We screened 10 crystals that contain antimony for an effective electron mass of 1.21 mₑ, within 0.04 mₑ, by calculating one candidate at a time with PBE in SIESTA 5.4.2. The calculations were carried out on structures relaxed with PBEsol. The minimum direct gap of each candidate, known from earlier calculations, is listed below.

| candidate | structure | minimum direct gap (eV) |
|---|---|---|
| Al6Sb5As | Pm | 0.80 |
| AlGa4SbAs4 | Cm | 0.50 |
| LiHf2SbO6 | I-42m | 1.79 |
| GaAlSb2 | Cm | 0.82 |
| In3SbO6 | R3 | 1.73 |
| Al2InSb2As | Imm2 | 0.90 |
| Ga6SbAsP4 | Cm | 0.88 |
| ScSb5O12 | R-3m | 3.01 |
| InCdSbS4 | I-4 | 1.48 |
| LaSc2SbO6 | R32 | 1.10 |

Candidates were chosen according to earlier findings for crystals that contain antimony, in which a larger minimum direct gap mostly accompanied a larger effective electron mass.

We began with InCdSbS4, which gave 0.60 mₑ.

The value lay below the target, and the search moved to a larger minimum direct gap. The candidate ScSb5O12, with a minimum direct gap of 3.01 eV, gave 1.23 mₑ.

This value fell within the tolerance, so the crystal was accepted and the search was concluded.